The search covers 13 crystals of space group R-3m for a longitudinal speed of sound of 4.1 km/s ± 0.2 km/s. Each candidate is calculated separately with PET-MAD-S 1.6 in UPET. Candidates and their mean atomic mass, known beforehand:

| candidate | mean atomic mass (u) |
|---|---|
| Pb2NCl | 115.96 |
| RbTe2Se6 | 90.50 |
| ZrHfH4 | 45.62 |
| Ta4NbC5 | 87.68 |
| Zr5SiN8 | 42.59 |
| SiGe5N8 | 35.95 |
| Ni3Sn2P2 | 67.92 |
| TiSn3S8 | 55.04 |
| LiSbSe2 | 71.66 |
| Zr5HfN8 | 53.33 |
| Mg3ZnSe4 | 56.77 |
| Hf3Ti4N7 | 58.93 |
| CsLuF4 | 63.98 |

In earlier results for crystals of space group R-3m, the mean atomic mass and the longitudinal speed of sound mostly move in opposite directions. A candidate with a higher mean atomic mass is therefore expected to have a lower longitudinal speed of sound.

Starting with TiSn3S8, the calculated longitudinal speed of sound is 4.6 km/s. Hf3Ti4N7 follows, chosen for its higher mean atomic mass of 58.93 u. Result: 6.8 km/s. The result for Hf3Ti4N7 moved away from the target, against the rule of thumb. Mean atomic mass is not the only factor. To bring the value down, RbTe2Se6 (mean atomic mass 90.50 u, so higher) is tried: 2.6 km/s. The last two results, joined by a straight line, point to a mean atomic mass of about 79.22 u. Next is LiSbSe2 (71.66 u): 3.7 km/s. A straight-line estimate gives a mean atomic mass of about 64.81 u. Of the remaining candidates, CsLuF4 at 63.98 u is nearest. Result: 4.0 km/s. This is close enough to 4.1 km/s. The crystal sought has been found after five runs.